## The share of P replaced by Sb at which InP (zinc blende) reaches a set mean nearest-neighbour distance

The task is to find the share of P replaced by Sb at which the mean nearest-neighbour distance of InP (zinc blende) reaches 2.6136 Å, within 0.0090 Å. Calculations with PET-OMAD-S in UPET 0.3.1 answer this. Calculations are available only at 0, 25, 50, 75 and 100 %.

Run 1 is at 0 % and gives 2.5465 Å.

A value that is too low came from the first run. That run used a setting at the end of the range. The remaining candidates all lie on one side. 50 % comes next. The result is 2.6385 Å.

The last two runs define a straight line. It meets the target at about 36 %. The next run is at 25 %, the nearest available setting, and gives 2.5951 Å.

Settings 25 % and 50 % are neighbours. One result lies above 2.6136 Å, the other below it. Both are outside the tolerance. The closer result belongs to 25 % and is 2.5951 Å. A linear estimate places the target at about 36 %.